Which of 12 crystals of space group Pm has a minimum direct gap of 2.0 eV, within 0.1 eV? We calculate the minimum direct gap with PBE in GPAW 26.7.0 with local orbitals, one candidate at a time.

The table below gives the known mean atomic mass of each candidate.

```
candidate  mean atomic mass (u)
Hf3Ge3N8                     62
MgSnO2                       44
HfSi5N8                      31
Zn8SeS7                      52
ZrSi5N8                      25
WSnO5                        55
Ge3Sn3N8                     49
Si3Ge3N8                     30
Ta3SbO10                     59
Ta3VO10                      54
ZnSnO2                       54
In3BP4                       60
```

To choose, we use what earlier results show for crystals of space group Pm. Those with a higher mean atomic mass mostly have a smaller minimum direct gap.

1. We start with Ta3VO10. The result is 1.5 eV.
2. We are below the target. So we look for a lower mean atomic mass. Ge3Sn3N8, at 49 u, gives 0.5 eV.
3. The result for Ge3Sn3N8 moved away from the target. That goes against the rule of thumb. So the mean atomic mass is not all that counts. The search goes on. We are below the target. So we look for a lower mean atomic mass. Si3Ge3N8, at 30 u, gives 3.2 eV.
4. That is too high. So next we pick a crystal with a higher mean atomic mass: MgSnO2, at 44 u. It gives 2.1 eV.

The search is over after four runs: this crystal is the one we were looking for.